We determine at what biaxial strain in the (001) plane the volume per atom of C (diamond) comes to 5.78 Å³ within a tolerance of 0.02 Å³. The calculations are carried out with r2SCAN+D3(BJ)-ATM in the unnamed plane-wave code. Within the present set of calculations, the setting can take only the values -1.5, 0, +1.5 and +3 %, and values in between are not accessible.

At 0 %, the starting point of the search, the result is 5.62 Å³.

As the current result is too low and stretching a crystal usually gives it more volume, the search continues on the side this indicates, with +1.5 %. That run gives 5.77 Å³. The target of 5.78 Å³ is thus met within the tolerance, which concludes the search.